Calculations with PET-OMat-S in UPET 0.3.1, made for one candidate at a time, are to find which of 11 hafnium-doped crystals that contain oxygen has a change in volume per atom of −1.6 %, within 0.2 %. Earlier calculations give the distance to the site's neighbours of each candidate, as listed below.

| candidate | crystal structure | defect | mean distance to neighbours (Å) |
|---|---|---|---|
| Y3ScO6 | R3 | Hf-doped, cell of 30 atoms | 2.1307 |
| ZrTiPb2O6 | P4mm | Hf-doped, cell of 40 atoms | 2.0646 |
| TiVO3 | R3c | Hf-doped, cell of 40 atoms | 2.1005 |
| SrTiO3 | I4/mcm | Hf-doped, cell of 40 atoms | 2.0630 |
| MgTa2O6 | P4_2/mnm | Hf-doped, cell of 36 atoms | 2.0773 |
| In2SiGeO7 | Cm | Hf-doped, cell of 44 atoms | 2.0994 |
| NaLiNb2O6 | R3 | Hf-doped, cell of 40 atoms | 2.0337 |
| ZrCdO3 | R3c | Hf-doped, cell of 30 atoms | 2.1068 |
| LiTaO3 | R3c | Hf-doped, cell of 40 atoms | 2.0721 |
| GeSnO4 | Cmmm | Hf-doped, cell of 24 atoms | 2.0758 |
| LaYO3 | P-3m1 | Hf-doped, cell of 30 atoms | 2.2298 |

Earlier results for hafnium-doped crystals that contain oxygen show that those with a larger distance to the site's neighbours mostly have a smaller change in volume per atom. This relation guides the choice among the candidates.

1. For Hf-doped ZrCdO3, the first candidate, the calculated change in volume per atom is −0.4 %.
2. Too high a result calls for a larger distance to the site's neighbours. The choice falls on Hf-doped Y3ScO6, whose distance to the site's neighbours is 2.1307 Å, and it gives −1.7 %.

The value matches −1.6 % within the tolerance, so this is the crystal sought.